The aim is to find, among 11 phosphorus-doped crystals, a crystal with a change in volume per atom of −1.0 %, allowing 0.1 %. Calculations with r2SCAN+rVV10 in the unnamed code are done for one candidate after another.

Earlier calculations provide the distance to the site's neighbours for all of the candidates, summarised in the table that follows.

```
candidate    crystal structure                                                            defect  mean distance to neighbours (Å)
MoSeS                    P-6m2                                         P-doped, cell of 24 atoms                            2.380
PbO2                      Pa-3                                         P-doped, cell of 24 atoms                            2.217
Bi4Te3                    R-3m                                         P-doped, cell of 28 atoms                            2.750
YCuO2                     R-3m                                         P-doped, cell of 52 atoms                            2.000
WMo3Te4S4                 P3m1                                         P-doped, cell of 48 atoms                            2.448
WMoS4                    P-3m1                                         P-doped, cell of 48 atoms                            2.410
Ni2SiO4                 spinel                                         P-doped, cell of 56 atoms                            1.555
Sn4Pb2Se3S3                 Pm                                         P-doped, cell of 24 atoms                            2.865
Ga2In2TeSe3                 Cm  P-doped, +1% biaxial strain in the (100) plane, cell of 32 atoms                            2.434
WMoTe2S2                 P-6m2                                         P-doped, cell of 24 atoms                            2.453
CuInS2                   I-42d                                         P-doped, cell of 32 atoms                            2.349
```

Within phosphorus-doped crystals, earlier results link a larger distance to the site's neighbours to a smaller change in volume per atom in most cases, which offers a guide for the search.

1. A first calculation on P-doped PbO2 yields 8.0 %.
2. This is too high, so a crystal with a larger distance to the site's neighbours is chosen next: P-doped Sn4Pb2Se3S3, with a distance to the site's neighbours of 2.865 Å. It gives −3.1 %.
3. A linear estimate from the last two results suggests a distance to the site's neighbours near 2.742 Å. The closest remaining candidate is P-doped Bi4Te3, with 2.750 Å, which yields −2.0 %.
4. This is too low, so a crystal with a smaller distance to the site's neighbours is chosen next: P-doped WMoTe2S2, with a distance to the site's neighbours of 2.453 Å. It gives −1.0 %.

The search thus ends with this crystal, which matches the target of −1.0 % within the tolerance. In total it took four runs.